### Which pressure gives GaAs (zinc blende) the wanted density

At what pressure does the density of GaAs (zinc blende) come to 6.32 g/cm³ within 0.08 g/cm³? I determined this with LDA calculations in the unnamed code. The available runs cover -2, -1, 0, 0.9, 2.1, 4.5, 9, 15, 22.5 and 30 GPa and nothing in between.

The first run, at 0 GPa, gives 5.46 g/cm³. With the value too low, I used what is known from physics: pressure raises the density. That pointed me to 0.9 GPa, and the run gave 5.53 g/cm³. Drawing a straight line through the last two results puts the target at about 11.06 GPa. At 9 GPa, the nearest setting I can use, the result is 6.02 g/cm³. A straight line through the last two runs reaches the target at about 13.96 GPa. The nearest setting available is 15 GPa, which gives 6.31 g/cm³. That is close enough, so no further runs were needed.

The table below gives every run, in the order in which I ran them.

| pressure (GPa) | density (g/cm³) |
|---|---|
| 0 | 5.46 |
| 0.9 | 5.53 |
| 9 | 6.02 |
| 15 | 6.31 |